The task is to find the biaxial strain in the (111) plane at which the volume per atom of Ge (diamond) reaches 23.88 Å³, within 0.05 Å³. GFN1-xTB calculations in tblite provide the answer. The available runs cover -1.6, -0.8, 0, +0.8 and +1.6 % and no settings in between.

The search begins at 0 %, which gives 24.40 Å³. The current result is too high, and stretching a crystal usually gives it more volume. The search therefore tries −1.6 % next and obtains 23.91 Å³. That meets the target of 23.88 Å³ within the tolerance, and the search stops.